## Which of the crystals that contain gallium has the formation energy we want?

Among 14 crystals that contain gallium, we want one whose formation energy comes to −0.5042 eV/atom, within 0.0300 eV/atom. The calculations use r2SCAN in the unnamed code, one candidate at a time. Before we start, it helps to look at the mean nearest-neighbour distance of each candidate. These values come from earlier calculations:

| candidate | structure | mean nearest-neighbour distance (Å) |
|---|---|---|
| AlGaIn2P4 | Cm | 2.4123 |
| YGa2BN4 | P3m1 | 1.8386 |
| AlGa4N5 | R3m | 1.9276 |
| Al3Ga2InSb6 | Pm | 2.6738 |
| Ga2GeS | I-42d | 2.4195 |
| GaInP2 | P3m1 | 2.4270 |
| GaGe | I-4m2 | 2.6534 |
| ScAlGa2O6 | R3 | 1.9165 |
| CaGa2 | P6_3/mmc | 2.7568 |
| YGa6InN8 | C2/m | 2.0689 |
| Al4GaAsP4 | R3m | 2.3765 |
| Ga4SbAs4N | R3m | 2.3449 |
| AlGa2AsN2 | C222_1 | 2.0343 |
| GaCdCuS3 | Cm | 2.3142 |

Here is a helpful pattern from earlier results: among crystals that contain gallium, the mean nearest-neighbour distance and the formation energy mostly rise together. So we let the mean nearest-neighbour distance guide our choice.

Our first candidate, YGa6InN8, gives −0.2638 eV/atom. To bring the value down, we go to a crystal with a smaller mean nearest-neighbour distance: ScAlGa2O6, at 1.9165 Å. This gives −2.7901 eV/atom. A linear estimate based on the last two results points to a mean nearest-neighbour distance of about 2.0544 Å. We pick AlGa2AsN2, whose mean nearest-neighbour distance of 2.0343 Å is nearest among the remaining crystals, and get −0.5076 eV/atom. We have found our crystal, so the search is finished.